## Finding the strain along [0001] under uniaxial stress at which ZnS (wurtzite) reaches a given minimum direct gap

We want to find the strain along [0001] under uniaxial stress that brings the minimum direct gap of ZnS (wurtzite) to 3.291 eV, with a tolerance of 0.008 eV, using G0W0@PBEsol calculations in VASP. Before these calculations, the structures were relaxed with PBEsol, a different method. We are restricted to the settings 0, +0.75, +1.5 and +2.25 %, and no other runs can be performed.

Starting at 0 %, we find 3.397 eV. The first run sat at the very edge of the available settings, and its value came out too high. That leaves only one direction in which to move, so the next run uses +0.75 %. The result is 3.346 eV. A linear estimate from the last two points puts the target at roughly +1.56 %, so the next run is at +1.5 %, the nearest setting we can use. It yields 3.292 eV. The result lies within the tolerance, and the search for 3.291 eV is complete after three runs.

The following table brings the runs together in the order in which they were made, so the steps of the exercise can be followed at a glance.

| strain (%) | minimum direct gap (eV) |
|---|---|
| 0 | 3.397 |
| 0.75 | 3.346 |
| 1.5 | 3.292 |